This section searches 12 crystals that contain gold for one whose minimum direct gap is 0.8 eV, within 0.1 eV. Each candidate is calculated separately with r2SCAN in GPAW.

Earlier calculations give the following values of volume per atom for the candidates.

| candidate | volume per atom (Å³) |
|---|---|
| AuCl (I4_1/amd) | 25.77 |
| Au2BrCl (P3m1) | 25.66 |
| RbAuSe (Cmcm) | 32.99 |
| CsAu3Te2 (P-3m1) | 35.77 |
| RbKAu2 (Heusler) | 32.45 |
| NaAuBr2 (R-3m) | 25.39 |
| ScAuC (P6_3mc) | 15.25 |
| Cs3AuSe (P6_3/mmc) | 55.45 |
| Ca2AuN (Heusler) | 18.96 |
| AlAuTe2 (I-42d) | 30.00 |
| AgAuF4 (I4/mcm) | 14.72 |
| NaAu3Se2 (P-3m1) | 27.09 |

For crystals that contain gold, a larger volume per atom has in earlier results usually been accompanied by a larger minimum direct gap. The next candidate was selected accordingly.

CsAu3Te2 is calculated first and gives 2.6 eV. Since the result is too high, ScAuC is chosen next for its smaller volume per atom of 15.25 Å³. Its calculated value is 0.5 eV. The straight line through the two latest results indicates a volume per atom of about 18.18 Å³. Among those left, Ca2AuN, at 18.96 Å³, is nearest. It yields 0.8 eV. As the result lies within the tolerance, the search ended with this crystal.